A crystal with a mean nearest-neighbour distance of 2.4930 Å, within a tolerance of 0.0400 Å, is sought among 11 crystals of space group I4/mcm. Calculations are performed one crystal at a time, with PBE in GPAW 26.7.0. For guidance, the mean atomic mass of every candidate, known in advance, is tabulated below.

```
candidate  mean atomic mass (u)
MnSn2                      97.5
HgPb2                     205.0
KAuF4                      52.0
CsPb2Br5                  118.4
SrCu2B2O6                  30.2
BaPdF4                     53.3
GaTlTe2                   132.3
TlSe                      141.7
Mo5Si3                     70.5
MgPbSe2                    97.4
CsPbI3                    144.2
```

Among crystals of space group I4/mcm, a higher mean atomic mass has mostly been found together with a larger mean nearest-neighbour distance in earlier results, and the search is guided accordingly.

Starting with GaTlTe2, a value of 2.8767 Å was obtained. To bring the value down, the search moved to a lower mean atomic mass: MgPbSe2, with 97.4 u, gave 2.7919 Å. Since the value was above the target, Mo5Si3 was tried next, with a lower mean atomic mass of 70.5 u. The result was 2.5190 Å. The target of 2.4930 Å is thereby met within the tolerance, and this crystal is identified as the one sought.